To establish the biaxial strain in the (0001) plane that gives Na2Be3S4 (P-6m2) a mean nearest-neighbour distance of 2.2240 Å, within 0.0020 Å, a series of PET-OMat-S calculations is run in UPET. Calculations are available only at -1.2, 0, +1.2 and +2.4 %.

Initially, a run is made at -1.2 %. It returns 2.2070 Å.

Because stretching a crystal usually moves its atoms apart, a value that is too low points to +1.2 % as the next setting. This run gives 2.2401 Å.

On a linear estimate from the last two points, the target would be met at about 0.0 %. A run at 0 %, the nearest setting available, gives 2.2233 Å.

This satisfies the tolerance. The search therefore ends, having required three runs in total.